# Finding the biaxial strain in the (001) plane that gives Cs2CdPbCl6 (P4/mmm) a target density

The task is to find the biaxial strain in the (001) plane that gives Cs2CdPbCl6 (P4/mmm) a density of 4.14 g/cm³, to within 0.01 g/cm³. The runs use PET-MAD-S 1.6+D3(BJ) in UPET 0.3.1. Calculations are available only at the following settings: -0.5, 0, +0.5 and +1 %.

A first calculation at +1 % yields 4.03 g/cm³. The value so far is too low. Since stretching a crystal usually lowers its density, the next run moves to +0.5 %, which gives 4.07 g/cm³.

A straight line through the last two runs reaches the target at about −0.37 %. The nearest available setting is −0.5 %, which gives 4.13 g/cm³. Here the result meets the tolerance, and the search ends.